Among 12 crystals of space group P-6m2, we seek one with an elastic constant C44 of 36.39 GPa ± 6.00 GPa, computing candidates in turn with PET-OMAD-S using UPET 0.3.1. Each candidate's formation energy, taken from earlier calculations, is listed in the table.

| candidate | formation energy (eV/atom) |
|---|---|
| Ta6AlSiC4 | -0.6270 |
| TaVN2 | -1.3273 |
| ZrTiN2 | -1.8472 |
| TiNb2N3 | -1.4630 |
| Pd2SnBi | -0.4217 |
| Ta6AlGeC4 | -0.6093 |
| Ta6AlSnC4 | -0.5692 |
| K2Be2BiAs | -0.1824 |
| HfGaHg | -0.2176 |
| Mg6GaSb | -0.1184 |
| LaRu3SiSb | -0.4137 |
| Ti2NCl | -1.2809 |

Earlier results show that crystals of space group P-6m2 with a higher formation energy mostly have a lower elastic constant C44. The selection follows this trend.

The calculation begins with K2Be2BiAs and yields 15.01 GPa. This is too low, so a crystal with a lower formation energy follows: LaRu3SiSb (-0.4137 eV/atom), giving 83.44 GPa. From a straight line through the last two points, the target lies at a formation energy near -0.2547 eV/atom. We calculate HfGaHg (-0.2176 eV/atom) and obtain 62.73 GPa. No untried candidate has a formation energy between -0.2176 eV/atom and -0.1824 eV/atom, the interval implied by the results so far and by the rule guiding the search. The search therefore ends without a match. The closest result is 15.01 GPa, for K2Be2BiAs.